At which biaxial strain in the (110) plane does the mean nearest-neighbour distance of RbF (rock salt) come to 2.814 Å, within 0.004 Å? This was answered with PBE calculations in the unnamed plane-wave code. Runs were possible only at -3, -2, -1 and 0 %.

Run 1 was made at -1 % and gave 2.843 Å. The last value came out too high. As stretching a crystal usually moves its atoms apart, the appropriate side was clear, and -2 % produced 2.814 Å. The tolerance was met at this point, and the search for 2.814 Å was complete.